## Pressure as a control on the volume per atom of OsB2 (Pmmn)

This section traces a search for the pressure at which the volume per atom of OsB2 (Pmmn) equals 9.02 Å³, within 0.03 Å³, based on SevenNet-0 calculations performed in SevenNet 0.13.0. No settings other than 0, 4, 8 and 12 GPa were considered in the runs.

A first calculation at 4 GPa gives a value of 9.23 Å³. The current value is too high, and the physics offers a clear guide here: pressure lowers the volume per atom. Following this, the search turns to 8 GPa, where the value is 9.10 Å³. The last two runs, joined by a straight line, point to roughly 10.5 GPa. At 12 GPa, the closest setting available, the value is 8.97 Å³. Between the adjacent settings 8 GPa and 12 GPa, the results enclose the target of 9.02 Å³, but each lies outside the tolerance, so no setting qualifies. The closest result, 8.97 Å³, comes from 12 GPa. A linear estimate puts the crossing at about 10.5 GPa.